## Search for the pressure that gives Sr2MgTeO6 (P4/mmm) a target lattice parameter a

For Sr2MgTeO6 (P4/mmm), the pressure is varied until the lattice parameter a equals 3.9120 Å within 0.0020 Å. All runs use r2SCAN in the unnamed code. The available settings are limited to 0, 2, 4 and 6 GPa.

First, 0 GPa is tried, giving 3.9545 Å. The value so far is too high. Since pressure usually shortens the lattice parameters, 4 GPa was run next. It gave 3.9247 Å.

The last two runs, joined by a straight line, point to about 5.7 GPa. At 6 GPa, the nearest available, 3.9110 Å is obtained. With this, the target of 3.9120 Å is matched within the tolerance. The search ends here.